For H3CF (P2_1/c), the maximum zone-centre phonon frequency without LO shift is to be brought to 3207.15 cm⁻¹ within 1.00 cm⁻¹ by choosing the pressure. Runs use HSE06+D3 in VASP 6.6.1. No setting other than 0, 0.5, 1 and 1.5 GPa can be run.

Starting at 0 GPa, the value comes out at 3185.55 cm⁻¹.

Since the first run sat at the edge of the available settings and its value was too low, the remaining settings all lie on one side. Of these, 1 GPa is tried next and gives 3207.27 cm⁻¹.

The run at 1 GPa gives 3207.27 cm⁻¹, which meets the target of 3207.15 cm⁻¹.

By interpolation, the setting for exactly 3207.15 cm⁻¹ is about 0.994 GPa.